The aim is to determine the pressure for which Cu2AsCl (P3m1) attains a lattice parameter a of 3.3020 Å, within a tolerance of 0.0050 Å. The calculations are carried out in GPAW with r2SCAN. Calculations are available only at the following settings: 0, 1.5, 3 and 4.5 GPa.

At 1.5 GPa, the initial calculation yields 3.3626 Å.
So far the result is too high. It is known that pressure usually shortens the lattice parameters. The search therefore moves to 4.5 GPa, which yields 3.3026 Å.
The result is within the tolerance, so no further run is needed. In total, two runs were made.